## The strain along [001] under uniaxial stress at which PtIr7 (Fmm2) reaches a given density

Question: at which strain along [001] under uniaxial stress does the density of PtIr7 (Fmm2) reach 22.26 g/cm³, within 0.03 g/cm³? Calculations with PET-OMAD-S in UPET answer it. Only the following settings are available: -3, -1.5, 0, +1.5 and +3 %.

Start at 0 %. Result: 22.57 g/cm³.

Because stretching a crystal usually lowers its density and the current value is too high, the next setting to try is +1.5 %. This yields 22.39 g/cm³.

From the last two runs, a straight line puts the target at about +2.6 %. At +3 % the value is 22.25 g/cm³.

That meets the tolerance, and the search stops after three runs.

The runs described so far are listed below in order.

| strain (%) | density (g/cm³) |
|---|---|
| 0 | 22.57 |
| 1.5 | 22.39 |
| 3 | 22.25 |